Calculations with PBEsol in VASP 6.6.1 were performed for one candidate at a time, in order to identify among 11 crystals that contain manganese one whose volume per atom is 15.83 Å³, within 0.40 Å³. The mean atomic mass of each candidate is already known and is listed below.

```
candidate           mean atomic mass (u)
Mn2Au3Rh3 (P-4m2)                    126
GdMnInO4 (I4mm)                       56
MnFeNi9Pt (P3m1)                      70
Mn3Au2PtSb3 (P3m1)                   124
MnO2 (P4_2/mnm)                       29
Y2Mn2Se7 (Fd-3m)                      76
Mn2CuAgSb2 (P-4m2)                    87
MnCoNiGe (F-43m)                      61
MnFe5Ni6 (P4/mmm)                     57
ZrMnGa2 (Cmmm)                        71
Mn2SeS (P-6m2)                        55
```

The selection was guided by earlier results for crystals that contain manganese, in which a higher mean atomic mass is mostly accompanied by a larger volume per atom. First, Y2Mn2Se7 was calculated, yielding a volume per atom of 22.62 Å³. Too high a result led to the choice of a crystal with a lower mean atomic mass, namely MnO2 (29 u), which yielded 9.04 Å³. The two most recent results, joined by a straight line, point to a mean atomic mass of roughly 52 u. Mn2SeS, with 55 u, is the nearest remaining candidate, and its calculation gave 15.89 Å³. This crystal is thus the one that was looked for, and no further candidates were calculated.